**What strain along [0001] under uniaxial stress gives Ti2Al3PtRu4 (R3m) the uniaxial stress we want?**

The aim is to find the strain along [0001] under uniaxial stress that gives Ti2Al3PtRu4 (R3m) a uniaxial stress of 8.3 GPa, within 0.9 GPa. This is worked out with a series of calculations using r2SCAN+rVV10 in VASP. Runs are possible at -3, -1.5, +1.5 and +3 %, and at no other settings.

The search opens at −1.5 %, with a result of −4.8 GPa. With the current value too low, we can use a simple physical fact. More stretching needs more tensile stress. Following this, the search moves to +1.5 % and obtains 4.3 GPa. The linear estimate from the last two runs is about +2.8 %. The nearest setting to that is +3 %, and the run there gives 8.2 GPa. That is close enough, and the search ends.